Which of 11 crystals that contain germanium has a minimum direct gap of 1.934 eV, to within 0.070 eV? To answer this, the minimum direct gap is calculated candidate by candidate with LDA, using GPAW.

The starting point is the volume per atom of the candidates, taken from earlier calculations and given in the following table.

\begin{tabular}{lr}
\hline
candidate & volume per atom (Å³) \\
\hline
Ge3TeSeS (P3m1) & 21.65 \\
SiGeSn2O8 (I-4) & 9.79 \\
GeSnTe2 (Cm) & 27.61 \\
YNbSiGeS8 (I-4m2) & 20.94 \\
Lu2Ge2O5 (P-3m1) & 13.50 \\
Si3Ge (P-3m1) & 20.31 \\
HfGeO4 (I-4m2) & 12.03 \\
CaGeBH (P3m1) & 12.65 \\
Si3Ge (R-3m) & 20.32 \\
SiGe2 (I4\_1/amd) & 21.37 \\
TiGeO4 (Cmmm) & 9.71 \\
\hline
\end{tabular}

For crystals that contain germanium, earlier results indicate that a larger volume per atom mostly comes with a smaller minimum direct gap, so the next candidate is picked accordingly. As the first candidate we take YNbSiGeS8. Its minimum direct gap comes out at 0.756 eV. This is too low, so the next candidate should have a smaller volume per atom. We choose CaGeBH, whose volume per atom is 12.65 Å³, and obtain 1.688 eV. By a straight line through the last two results, the target lies near a volume per atom of 10.46 Å³. SiGeSn2O8 comes closest among the rest (9.79 Å³) and gives 1.964 eV. With this value inside the tolerance, the crystal sought has been found, and the search ends after three runs.